### Finding the pressure that gives Ge3Sn2C3 (P3m1) the wanted density

We seek the pressure at which Ge3Sn2C3 (P3m1) attains a density of 6.605 g/cm³ to within 0.020 g/cm³, determining it through rev-vdW-DF2 calculations in Quantum ESPRESSO. It should be kept in mind that the available settings are limited to 0, 2, 4 and 6 GPa.

A calculation at 0 GPa provides the starting value of 6.262 g/cm³.
The result so far was too low, and since pressure raises the density, the next run used 2 GPa, which gave 6.445 g/cm³.
A straight line through the last two runs reaches the target at about 3.7 GPa, and the nearest available setting, 4 GPa, gives 6.599 g/cm³.
The result is therefore close enough to the target, and the search concluded after three runs.

Each of the calculations discussed above is listed in the table that follows, in the order in which it was run.

| pressure (GPa) | density (g/cm³) |
|---|---|
| 0 | 6.262 |
| 2 | 6.445 |
| 4 | 6.599 |